Screening crystals of space group P2_1/m by volume per atom

This memo tracks a search through 11 crystals of space group P2_1/m for a volume per atom of 13.573 Å³, within 0.400 Å³. Each candidate is run separately with PET-OMat-S in UPET 0.3.1.

Each candidate's mean atomic mass is known beforehand and is listed here.

| candidate | mean atomic mass (u) |
|---|---|
| NbV | 72 |
| CoNi2IrSi4 | 60 |
| HfSi2N4 | 42 |
| Cu3Ag3Sn2 | 94 |
| TiIrSi2 | 74 |
| La2Si2O7 | 41 |
| Ga2InN3 | 49 |
| FeNiB2 | 34 |
| Ti2Ni2SiGe | 52 |
| BaSb2 | 127 |
| InAu2Sb | 158 |

Within crystals of space group P2_1/m, the volume per atom is mostly larger when the mean atomic mass is higher, based on earlier results. We lean on that here.

Starting with Ga2InN3, we get a volume per atom of 13.000 Å³. Below target, so on to Ti2Ni2SiGe, where the mean atomic mass is higher (52 u). It gives 13.585 Å³. That matches the target of 13.573 Å³, and the search ends with this crystal.